Among 9 crystals of space group Imm2, one is sought with a density of 3.774 g/cm³, within 0.200 g/cm³. Since each density must be calculated with PBEsol in GPAW 26.7.0, the candidates are taken one by one. For all candidates, the mean atomic mass is known in advance:

```
candidate   mean atomic mass (u)
SnPb2TeSe2                136.44
Si3Ge2C                    40.25
Al3GaSbAs3                 62.15
ZnCd4Se3S2                 81.61
W3MoSi7Ge                  76.39
NbW3Si7Ge                  76.14
CsRbSnI5Cl                111.89
CsTlP2S6                   59.16
InB2P3                     38.23
```

Among crystals of space group Imm2, a higher mean atomic mass has mostly been found together with a higher density in earlier results. The search makes use of this. The search opens with NbW3Si7Ge. Its density is 9.137 g/cm³. Too high. We move to a lower mean atomic mass and take Si3Ge2C, whose mean atomic mass is 40.25 u. The result is 3.944 g/cm³. With this value the target of 3.774 g/cm³ is met within the tolerance, and this crystal is taken as the one sought.